The search looked for a work function of 4.7 eV, within 0.1 eV, among 10 films that contain indium. Each candidate was calculated in turn in VASP 6.6.1 at the PBE level.

Values of mean nearest-neighbour distance from earlier calculations were available for all candidates and are given below.

```
candidate,crystal structure,film,mean nearest-neighbour distance (Å)
InP(10-10),NiAs type,6.7 Å,2.74
InCd3(10-10),R-3m,3.9 Å,3.06
In2B5N7(110),–,"9 Å, In at the surface",1.65
Ti2In5(001),–,"13 Å, Ti at the surface",2.90
InNiAuSn(11-20),P3m1,8.4 Å,2.60
In3Sn2(110),C2/m,9.2 Å,3.09
InAgO2(10-10),R-3m,5.8 Å,2.05
AlInCu(110),half-Heusler,4.3 Å,2.60
GaInN2(11-20),R-3m,4.8 Å,2.16
LiInCdNi(110),F-43m,9.0 Å,2.71
```

Among films that contain indium, a larger mean nearest-neighbour distance had mostly gone with a smaller work function in earlier results. The choice was guided by this.

First, AlInCu(110) was taken, giving a work function of 4.2 eV. A candidate with a smaller mean nearest-neighbour distance was needed because the result was too low. GaInN2(11-20), with 2.16 Å, gave 4.7 eV. With this result the crystal sought was found, and no further candidates were calculated.